The question is at which pressure the volume per atom of Y (hcp) reaches 27.9 Å³, within 0.2 Å³. Calculations with PBE in VASP 6.6.1 answer it. Runs are possible only at the following settings: 0, 2, 4 and 8 GPa.

At 0 GPa, the first run gives 32.8 Å³. The current value is too high. It is known that pressure lowers the volume per atom. The next setting is chosen on that basis. The run uses 2 GPa. It gives 31.3 Å³.

A linear estimate from the last two runs gives about 6.5 GPa. The closest setting available is 8 GPa. The run there gives 28.0 Å³. The target of 27.9 Å³ is met within the tolerance. The search stops here.